At which pressure does the band gap of GeSiC2 (P-6m2) reach 1.225 eV, within 0.030 eV? We answer this with a series of rev-vdW-DF2 calculations in Quantum ESPRESSO. Because the runs could be performed only at 0, 2, 4, 6 and 8 GPa, the search for the wanted value is restricted to these settings.

A first calculation at 0 GPa gives 1.460 eV. With the first run at a limit of the range and its value too high, the search could move in one direction only. It turned next to 4 GPa, and the result was 1.139 eV. The straight line through the two latest points crosses the target at about 2.9 GPa, and the nearest available setting, 2 GPa, yields 1.279 eV. The target of 1.225 eV falls between the results for 2 GPa and 4 GPa, and since no setting lies between these two, the search stops here without success. Of the pair, 2 GPa comes closest, at 1.279 eV. A linear estimate between the two gives about 2.8 GPa.